Using RPBE in GPAW 26.7.0, we calculate the effective hole mass of 8 crystals of four elements in sequence until one reaches 2.701 mₑ within 0.100 mₑ. The structures used here were obtained from an earlier relaxation with r2SCAN. For each candidate, the band gap is known from earlier calculations and is listed below.

```
candidate             band gap (eV)
Al3InAs2P2 (P1)                 1.6
ZrHf2SiO8 (I-4m2)               4.3
NbCu3Se3S (R3m)                 1.4
Hf2SiGeO8 (I-4m2)               5.1
Al5In3As4P4 (P1)                1.5
Hf2TiSiO8 (I-4m2)               3.8
AlIn3As2P2 (P1)                 0.8
Sr2CdSi2O7 (P-42_1m)            3.7
```

The choice of the next candidate follows a trend seen in earlier results for crystals of four elements: a larger band gap mostly accompanies a larger effective hole mass.

1. Starting with AlIn3As2P2, we obtain an effective hole mass of 0.165 mₑ.
2. Too low: the next candidate needs a larger band gap. Sr2CdSi2O7, at 3.7 eV, yields 2.724 mₑ.

The search concludes with this crystal, which matches the target.